### Finding the biaxial strain in the (001) plane that gives ZrSi2Ge3N8 (C2) a chosen mean nearest-neighbour distance

For ZrSi2Ge3N8 (C2), the question is which biaxial strain in the (001) plane brings the mean nearest-neighbour distance to 1.8003 Å, within 0.0020 Å. Runs with PET-OMAD-S in UPET 0.3.1 settle it. For this question the available settings are -3, -1.5, 0, +1.5 and +3 %, and the answer must be drawn from among them.

Starting at 0 %, we find 1.7815 Å. It helps here to recall that stretching a crystal usually moves its atoms apart. The value obtained so far is too low, so the next run uses +1.5 %, on the side this indicates, and yields 1.7900 Å. A straight line through the last two runs reaches the target at about +3.3 %. The nearest setting available is +3 %, which gives 1.7994 Å. That is within the tolerance, and the search stops here.

It is useful to see the whole sequence at once, and the table below gives each run in the order in which it was made.

```
strain (%)  mean nearest-neighbour distance (Å)
0                                        1.7815
1.5                                      1.7900
3                                        1.7994
```